# Search over biaxial strain in the (001) plane for a target density of NiCu3 (Pmmm)

It is to be determined at which biaxial strain in the (001) plane the density of NiCu3 (Pmmm) is 8.99 g/cm³, with a tolerance of 0.01 g/cm³. PBE calculations in VASP are used for this. Only the settings -3.6, -2.4, -1.2 and 0 % are available for the runs.

A first run was made at 0 %, giving 8.89 g/cm³. It is known that stretching a crystal usually lowers its density. As the current value is too low, -2.4 % is chosen for the next run, and a value of 9.10 g/cm³ is obtained.

According to a straight line through the last two points, the target lies at about -1.1 %. A run at the nearest setting, -1.2 %, yielded 8.99 g/cm³. This agrees with the target of 8.99 g/cm³ within the tolerance. The search is therefore completed, after three runs.